We searched for the share of W replaced by Ta that brought the density of states near the Fermi level of WN (WC type) to 0.488 states/eV per atom, within 0.020 states/eV per atom, using r2SCAN calculations in VASP. The crystal structures had been relaxed beforehand with PBEsol. Only the settings 0, 33.3, 66.7 and 100 % were accessible to the calculations.

The first run, at 33.3 %, gave 0.434 states/eV per atom. The value was below the target. Since a single run gave no direction, we tried 66.7 % next, which gave 0.314 states/eV per atom. Since the last step had moved away from the target, the next run was at 0 %, on the opposite side. The result was 0.495 states/eV per atom. The value fell within the tolerance around the target of 0.488 states/eV per atom, which ended the search.